Effective hole mass among crystals of four elements

Which of 10 crystals of four elements has an effective hole mass of 0.388 mₑ, within 0.040 mₑ? Candidates are calculated one after another with PBEsol in SIESTA 5.4.2. All structures were first relaxed with PBE. Earlier calculations give the minimum direct gap of each candidate, as listed below.

| candidate | structure | minimum direct gap (eV) |
|---|---|---|
| SrMgSO | R3m | 2.147 |
| Y3Al3In2N8 | Pm | 1.351 |
| Mg2SiSnP4 | C2 | 1.550 |
| MgZnCd2Se4 | Pm | 1.025 |
| SrCaHf2O6 | I-42m | 4.079 |
| Ti2SnPbO6 | P4/mmm | 1.284 |
| ZrHfTi2O8 | Pm | 3.395 |
| NaLaZr2O6 | I-42m | 3.595 |
| Zn4CdSeS4 | R3m | 0.727 |
| TiSnPb2O6 | Pmm2 | 1.660 |

Within crystals of four elements, earlier results link a larger minimum direct gap to a larger effective hole mass in most cases, which guides the choice of candidates. For SrCaHf2O6, the first candidate, the calculation gives 1.012 mₑ. With the result too high, SrMgSO is chosen for its smaller minimum direct gap of 2.147 eV. It returns 0.613 mₑ. The last two points, taken on a straight line, suggest a minimum direct gap of about 1.058 eV. The best remaining match is MgZnCd2Se4, with 1.025 eV, and its result is 0.286 mₑ. A straight line through the last two results puts the target at a minimum direct gap of about 1.375 eV. Of the remaining candidates, Y3Al3In2N8 comes nearest (1.351 eV) and gives 1.370 mₑ. On a straight line through the previous two results, the target falls at a minimum direct gap of about 1.056 eV. Next is Ti2SnPbO6 (1.284 eV), giving 0.395 mₑ. With this result, the crystal sought has been found, and the search stops after five runs.